The search covers 11 crystals that contain phosphorus and seeks a density of 2.1 g/cm³, within 0.1 g/cm³. The density of each candidate is calculated separately with PBE+rVV10L in VASP.

The candidates and their known mean atomic mass are listed in the table below.

```
candidate    structure  mean atomic mass (u)
WP             WC type                   107
Mg3P2            Pn-3m                    27
SiPbP2             R3m                    74
AsP4            I4/mmm                    40
Cd3P2            Pn-3m                    80
SnP          rock salt                    75
SrZn2P2          P-3m1                    56
SnP3              R-3m                    53
BP         zinc blende                    21
Zn3P2            Pn-3m                    52
InP          rock salt                    73
```

The choice of candidates is guided by earlier results for crystals that contain phosphorus, in which a higher mean atomic mass mostly coincides with a higher density. For SrZn2P2, the first candidate, the calculation gives 4.5 g/cm³. Too high a value calls for a lower mean atomic mass, so Mg3P2 (27 u) follows. It gives 2.1 g/cm³. With this result the search for a crystal matching 2.1 g/cm³ is complete.